This entry determines the biaxial strain in the plane normal to [001] at which the minimum direct gap of MgSe (rock salt) reaches 3.47 eV, within 0.01 eV, using r2SCAN calculations in the unnamed plane-wave code. Calculations are available only at the following settings: -0.69, 0, +1.48 and +2.61 %.

At 0 %, the starting point, the result is 3.44 eV.

This is too low. A single run does not show which way to go, so a second run is made at +1.48 %. It gives 3.25 eV.

The direction was wrong. At -0.69 %, on the other side, the result is 3.47 eV.

Here the result is close enough to 3.47 eV to fall within the tolerance, which ends the search.

In the table that follows, each run is given in the order it was carried out.

\begin{tabular}{lr}
\hline
strain (\%) & minimum direct gap (eV) \\
\hline
0 & 3.44 \\
1.48 & 3.25 \\
-0.69 & 3.47 \\
\hline
\end{tabular}